To locate the pressure giving a volume per atom of 9.604 Å³ (within 0.020 Å³) for Al3B5N8 (P3m1), a series of PBE+D3(BJ) calculations was run in VASP. The grid of settings comprised 0, 0.5, 1 and 2 GPa only.

The search began at 0 GPa, where the value was 9.731 Å³. The result was too high. It is known that pressure lowers the volume per atom. The search therefore moved to 0.5 GPa, and this run gave 9.597 Å³. This agreed with the target of 9.604 Å³ within the tolerance, and no more runs were needed after two runs. Between the runs, interpolation gave about 0.474 GPa as the setting for exactly 9.604 Å³.